## Which of the films that contain phosphorus meets a target ionisation energy

Calculations with PBEsol in VASP search 10 films that contain phosphorus for an ionisation energy of 5.29 eV, within 0.01 eV, one candidate at a time. The table below collects the mean nearest-neighbour distance of every candidate, taken from earlier calculations.

```
candidate	crystal structure	film	mean nearest-neighbour distance (Å)
Ga3In3As5P(100)	–	12 Å, P at the surface	2.4527
Ga3AsP2(110)	Cmc2_1	7.6 Å	2.3336
GaBP2(11-20)	R3m	7.1 Å	2.0325
Al4SbAs2P(010)	Cm	6.1 Å	2.4288
GaIn2As2P(11-20)	P3m1	4.2 Å	2.4537
OsP2(010)	Pnnm	14.7 Å	2.2553
Al2AsP(11-20)	R3m	7.9 Å	2.3645
InP(110)	zinc blende	18.7 Å	2.5323
AlGaAsP(11-20)	–	8 Å, P at the surface	2.3750
Ga5As4P(100)	Imm2	4.0 Å	2.3594
```

Among films that contain phosphorus, a larger mean nearest-neighbour distance mostly goes with a lower ionisation energy, as earlier results show. The search uses this to pick candidates.

The first candidate is AlGaAsP(11-20), and its ionisation energy is 5.40 eV.

That is too high, so the next candidate has a larger mean nearest-neighbour distance: GaIn2As2P(11-20), at 2.4537 Å. It gives 5.25 eV.

From the last two results, a linear estimate places the target at a mean nearest-neighbour distance of about 2.4327 Å. We choose Al4SbAs2P(010), whose mean nearest-neighbour distance of 2.4288 Å is nearest, and obtain 5.29 eV.

This crystal fits the target of 5.29 eV, and the search concludes after three runs in total.